**Worked solution: matching the minimum optical phonon frequency of Cs2Rb2BrCl3 (P4mm) by choice of biaxial strain in the (100) plane**

I want the biaxial strain in the (100) plane at which Cs2Rb2BrCl3 (P4mm) has a minimum optical phonon frequency of 28.2 cm⁻¹, to within 0.4 cm⁻¹. To find it, I run PBE calculations in the unnamed plane-wave code. The settings available to me are -0.8, 0, +0.8 and +1.6 %, and nothing in between.

I start at −0.8 %, which gives 29.6 cm⁻¹. Starting from the extreme setting gave a value that is too high, so I move inward to 0 %. The result is 28.2 cm⁻¹. This is within the tolerance, so the search ends here after two runs.